Which of the crystals of space group Amm2 has the wanted minimum direct gap

Question: which of 16 crystals of space group Amm2 has a minimum direct gap of 0.629 eV, within 0.100 eV? The minimum direct gap is calculated with LDA in GPAW, one candidate at a time.

Known formation energy, taken from earlier calculations, per candidate:

```
candidate,formation energy (eV/atom)
CsPbBr3,-1.5433
Ba2TiPbO6,-2.7369
SrCaHf2O6,-3.6303
Sr2NbBiO6,-2.6559
KNa5S6,-0.9384
MgZrO3,-3.1093
SrZrO3,-3.6455
BaHf2PbO6,-3.2649
BaSrZr2O6,-3.6627
SrHf2PbO6,-3.2535
TiGeO3,-2.4918
Na5LiS6,-0.9449
ZrGeO3,-2.6605
Al4SbAs2P,-0.3815
KNbO3,-2.9397
BaCaZr2O6,-3.6131
```

For crystals of space group Amm2, earlier results indicate that the minimum direct gap is mostly smaller where the formation energy is higher. The search uses this to decide which candidate to try.

1. First candidate: KNbO3, with 2.913 eV.
2. Too high, so the search moves to a higher formation energy. KNa5S6 has −0.9384 eV/atom and gives 1.613 eV.
3. That is too high. So the next candidate has a higher formation energy: Al4SbAs2P, with −0.3815 eV/atom. It gives 0.652 eV.

This is the crystal searched for. The search ends.